**Looking through crystals that contain zirconium for the right formation energy**

The question was which of 12 crystals that contain zirconium had a formation energy of −0.620 eV/atom, within 0.090 eV/atom. We calculated the formation energy one candidate at a time, with PBEsol in the unnamed plane-wave code. Earlier calculations had already given us the mean nearest-neighbour distance of all the candidates. They are listed here.

```
candidate             mean nearest-neighbour distance (Å)
Zr6Al5Ga (C2/m)                                     2.937
ZrSn3S8 (R-3m)                                      2.571
ZrTaCo4Si4 (Cmmm)                                   2.328
ZrHfC (R3m)                                         2.260
ZrTiSi2 (Pmn2_1)                                    2.524
ZrNb2Pb3O9 (Cm)                                     2.132
ZrHfNbVO8 (I-4)                                     1.939
ZrHf2Pb3O9 (Pmm2)                                   2.131
BaZrGa2O6 (P4/mmm)                                  2.053
ZrTi2Pb3O9 (Pm)                                     2.019
ZrTi3N4 (Pm-3m)                                     2.157
Ba4Zr3HfO12 (P4/mmm)                                2.258
```

Earlier work on crystals that contain zirconium had shown that a larger mean nearest-neighbour distance mostly meant a higher formation energy, so we chose accordingly. Our first calculation was for ZrTaCo4Si4 and gave a formation energy of −0.731 eV/atom. The value was too low. Next came ZrTiSi2, a crystal with a larger mean nearest-neighbour distance (2.524 Å), and it gave −0.923 eV/atom. Against the rule, ZrTiSi2 ended up further from the target, a reminder that mean nearest-neighbour distance was not everything. We carried on. With the result below the target, we chose ZrSn3S8, which had a larger mean nearest-neighbour distance at 2.571 Å, and got −0.673 eV/atom. So this crystal was the one, and the search ended.